The aim is to find the share of Co replaced by Pt at which the density of FeCo2Ni (R3m) reaches 12.11 g/cm³, within 0.30 g/cm³. This is determined by a series of PBE calculations in VASP. Within this study, a crystal can be evaluated at 0, 25, 50, 75 and 100 % only.

The search begins at 25 %, where the result is 10.45 g/cm³. The result lies below the target. To establish which way to proceed, the calculation is repeated at 75 %, with the result 13.67 g/cm³. The last two results, joined by a straight line, point to about 51 %. Calculation at the nearest available setting, 50 %, returns 12.10 g/cm³. The result lies within the tolerance, so the search is concluded.

The table that follows lists each of the runs described above, ordered as they were performed.

```
share replaced (%),density (g/cm³)
25,10.45
75,13.67
50,12.10
```